This section identifies which of 12 films that contain manganese reaches a maximum atomic spin moment of 2.03 μB to within 0.07 μB. Each candidate is calculated in turn with WC in FLEUR MaX-R8.1. Prior to these calculations, the structures were relaxed with PBEsol.

For each candidate, the density of states near the Fermi level from earlier calculations is given below.

| candidate | crystal structure | film | DOS within 0.2 eV of the Fermi level (states/eV per atom) |
|---|---|---|---|
| MnAl(101) | P4/mmm | 12.8 Å | 0.68 |
| Mn2AlCu(110) | Pmmm | 8.6 Å | 0.77 |
| MnAlCdCu(110) | P4mm | 8.0 Å | 0.56 |
| Mn3Ge(111) | Cu3Au type | 6.2 Å | 1.41 |
| MnNi2Sb(110) | Heusler | 8.4 Å | 0.65 |
| MnO(001) | rock salt | 17.4 Å | 0.48 |
| Mn2CoNi(110) | P4/mmm | 8.1 Å | 1.13 |
| MnBi(10-10) | NiAs type | 14.6 Å | 0.49 |
| Mn2AlAu(110) | Pmmm | 9.0 Å | 0.84 |
| MnSe(10-10) | NiAs type | 13.1 Å | 0.64 |
| MnFe2(001) | Fmmm | 6.0 Å | 1.37 |
| MnFeCo2(110) | – | 8 Å, Mn at the surface | 0.81 |

The choice of candidates follows a trend from earlier results for films that contain manganese: a higher density of states near the Fermi level mostly comes with a smaller maximum atomic spin moment.

We start with Mn2AlCu(110), which gives 3.13 μB.

To lower the result, we select MnFe2(001), with a higher density of states near the Fermi level of 1.37 states/eV per atom. Its value is 2.09 μB.

The search is thus complete after two runs, with this crystal as the result.